Here's the question. We have 13 films that contain nitrogen. Which one has an ionisation energy of 4.3 eV, within 0.1 eV? We calculate the ionisation energy with PBEsol in Quantum ESPRESSO 7.5, one candidate at a time.

The table below shows the band gap for each candidate. We have these from earlier calculations.

| candidate | crystal structure | film | band gap (eV) |
|---|---|---|---|
| ScInN2(010) | Pmmn | 6.9 Å | 1.3 |
| GaN(110) | zinc blende | 7.9 Å | 1.6 |
| Al2PN(11-20) | R3m | 8.6 Å | 0.6 |
| GaInAsN(11-20) | P3m1 | 3.7 Å | 1.8 |
| Li4HN(001) | I4_1/a | 12.3 Å | 1.1 |
| TaNO(010) | P2_1/c | 10.1 Å | 0.7 |
| NaN3(100) | C2/m | 11.8 Å | 4.1 |
| Ga5P4N(100) | Imm2 | 3.7 Å | 2.0 |
| Y2Sc2InN5(010) | Immm | 4.7 Å | 1.0 |
| NaPN2(110) | I-42d | 10.5 Å | 2.9 |
| Y3AlN4(11-20) | R-3m | 6.7 Å | 1.1 |
| InN(11-20) | – | 7 Å, In at the surface | 0.5 |
| ScGaN2(001) | Fd-3m | 6.5 Å | 1.4 |

We look at earlier results for films that contain nitrogen. Those with a larger band gap mostly show a higher ionisation energy. So we choose with that in mind.

1. First candidate: GaInAsN(11-20). Result: 5.4 eV.
2. That's above the target. We go for a smaller band gap: TaNO(010), with 0.7 eV. Result: 3.2 eV.
3. Below target. Next is GaN(110), whose band gap is larger, at 1.6 eV. We get 5.8 eV.
4. The value is too high, so we move to a smaller band gap. We take Y2Sc2InN5(010) (1.0 eV) and get 3.6 eV.
5. That's below the target. We go for a larger band gap: ScGaN2(001), with 1.4 eV. Result: 4.3 eV.

Good. This is the crystal we wanted.